Finding the strain along [0001] under uniaxial stress for a set density in SiGe (P3m1)

At which strain along [0001] under uniaxial stress does the density of SiGe (P3m1) come to 3.869 g/cm³, within 0.005 g/cm³? Calculations with r2SCAN in GPAW answer this. Runs are possible at -2, -1, 0, +1 and +2 % only.

The first run, at 0 %, gives 3.893 g/cm³. So far the result is too high, and stretching a crystal usually lowers its density. The next run therefore uses +1 % and yields 3.866 g/cm³. The search stops at +1 %, which gives 3.866 g/cm³ and so meets the target. It needed two runs.